## Looking for the pressure that gives AlGa3P4 (Amm2) the wanted band gap

Looking for the pressure that puts the band gap of AlGa3P4 (Amm2) at 1.525 eV to within 0.005 eV, using PBE calculations in Elk 10.4.9. The crystal structures were relaxed beforehand with PBEsol. The available settings are limited to 0, 1.5, 3, 4.5 and 6 GPa, and the answer must be sought among these.

The first run, at 0 GPa, gives 1.570 eV. Since the first run already used an extreme setting and its value was too high, the search can only move one way. 1.5 GPa is next and gives 1.549 eV.

The linear estimate says about 3.2 GPa. We ran the nearest available setting, 3 GPa, and got 1.522 eV. That matches 1.525 eV within the tolerance. Search finished.